The minimum direct gap of 10 crystals of three elements is calculated one candidate after another with PBEsol in FLEUR MaX-R8.1, until one is within 0.100 eV of 3.765 eV. The geometries were taken from earlier relaxations with r2SCAN.

Known values of mean atomic mass for each candidate are given in the table.

| candidate | mean atomic mass (u) |
|---|---|
| MgHgTe2 (P3m1) | 120 |
| SrZrO3 (Pnma) | 45 |
| NbRhPb (half-Heusler) | 134 |
| Sc3AlN4 (R-3m) | 27 |
| CaTiO3 (R-3) | 27 |
| ZnSiO3 (R-3) | 28 |
| TlAgI2 (I4/mcm) | 142 |
| Al3GaOs2 (C2) | 89 |
| NbAlO4 (I-4m2) | 31 |
| CsPt2Te3 (R-3m) | 151 |

Earlier results for crystals of three elements show that those with a higher mean atomic mass mostly have a smaller minimum direct gap. This was used to guide the choice.

The first candidate is ZnSiO3, with a minimum direct gap of 4.157 eV. Because the result is too high, SrZrO3 is calculated next, as its mean atomic mass of 45 u is higher. It gives 3.710 eV. This crystal is therefore the one that was looked for.